The strain along [1-100] under uniaxial stress at which WMoTe2Se2 (P-6m2) attains a given minimum direct gap

For WMoTe2Se2 (P-6m2), the aim is a minimum direct gap of 1.09 eV, within 0.01 eV, by adjusting the strain along [1-100] under uniaxial stress. Each run is calculated with HSE06@PBE in GPAW. The crystal structures had been relaxed beforehand with rVV10. No settings other than 0, +0.75, +1.5 and +2.25 % were accessible to the calculations.

Starting at +0.75 %, the result is 1.13 eV.

Since the value is too high and one run leaves the direction open, the next run is at +2.25 %, giving 1.06 eV.

A linear estimate from the last two runs puts the target near +1.61 %. The closest setting available is +1.5 %, which gives 1.09 eV.

The search thus ends after three runs, the target of 1.09 eV being met within the tolerance.